We ask what strain along [010] under uniaxial stress brings the density of In5CuSe4S4 (Cmm2) to 4.95 g/cm³, allowing a deviation of 0.01 g/cm³. The answer is sought through calculations with r2SCAN in VASP 6.6.1. The calculations, however, can be carried out only at the settings -4.5, -3, -1.5 and 0 %, and the answer must therefore be sought among these values.

Starting at 0 %, one obtains 4.83 g/cm³. It is known that stretching a crystal usually lowers its density. With the current value too low, this fixes the side on which the search must continue, and the run with -1.5 % returned 4.87 g/cm³. Taking the last two results as lying on a straight line gives an estimate of about -4.5 % for the target. The closest setting available is -4.5 %, where the calculation gives 4.95 g/cm³. The result falls within the tolerance of the target, and the search is complete after three runs.

The table below summarises the full sequence of runs just described, from the first to the last.

| strain (%) | density (g/cm³) |
|---|---|
| 0 | 4.83 |
| -1.5 | 4.87 |
| -4.5 | 4.95 |